The question addressed is at which thickness of a film with (010) faces the minimum direct gap of MgZnCdO3 (Cm) comes to 1.311 eV, within 0.020 eV. It is answered with PBE calculations in CP2K. The crystal structures had been relaxed beforehand with PBEsol. Runs are restricted to 5, 6.6, 8.3 and 10 Å.

A value of 1.534 eV results from the initial run at 6.6 Å.

The value exceeds the target. Since the direction is not known from a single run, a second run is made at 8.3 Å, giving 1.393 eV.

The change was in the right direction but too small. A further step to 10 Å is made and gives 1.319 eV.

The result is close enough to 1.311 eV, so the search is ended. In total, three runs were made.